Using PBEsol in Quantum ESPRESSO, we searched among 12 films with (100) faces that contain oxygen for one whose ionisation energy is 7.13 eV, allowing a deviation of 0.07 eV, and calculated the candidates one by one.

Earlier calculations have already given the band gap for every candidate, and these values are collected in the following table.

| candidate | crystal structure | film | band gap (eV) |
|---|---|---|---|
| TiWO4(100) | Imm2 | 8.0 Å | 0.2 |
| Na3VO4(100) | I-42m | 12.5 Å | 2.5 |
| HfMoO5(100) | Pmn2_1 | 9.6 Å | 1.5 |
| MgHfTiO5(100) | C2/m | 10.0 Å | 2.6 |
| HfNbNO3(100) | P2_1 | 5.0 Å | 2.3 |
| ZrHfO4(100) | Cmmm | 10.2 Å | 2.6 |
| HfCdAs2O8(100) | I-4m2 | 3.4 Å | 2.0 |
| Zn2GeSn2O8(100) | C2/m | 5.2 Å | 2.2 |
| Nb2O5(100) | C2/m | 19.3 Å | 1.1 |
| LiGaO2(100) | Pna2_1 | 13.5 Å | 2.0 |
| IrWO4(100) | P-42_1m | 9.2 Å | 0.2 |
| NaSbO3(100) | Pnma | 11.0 Å | 0.9 |

Earlier results for films with (100) faces that contain oxygen show that those with a larger band gap mostly also have a higher ionisation energy, and this was used to guide the choice of candidates.

Our starting point was HfCdAs2O8(100), for which the calculation gave 6.96 eV.

This is too low, so we turned next to a crystal with a larger band gap, namely Zn2GeSn2O8(100), whose band gap is 2.2 eV. It gave 7.12 eV.

That matches the target of 7.13 eV, and the search was complete.